The aim here is to find the pressure at which the maximum zone-centre phonon frequency without LO shift of GaAlAs2 (R3m) reaches 369.8 cm⁻¹, within 0.6 cm⁻¹. The calculations use r2SCAN in GPAW. Calculations were possible only at 0, 0.5, 1, 1.5 and 2 GPa.

The search begins at 0 GPa, with a result of 364.1 cm⁻¹.

With the first run at an extreme setting and its value too low, every remaining setting lies on one side of it. Of these, we take 1 GPa next, and it gives 369.6 cm⁻¹.

The result is within the tolerance, so the search is complete after two runs in total.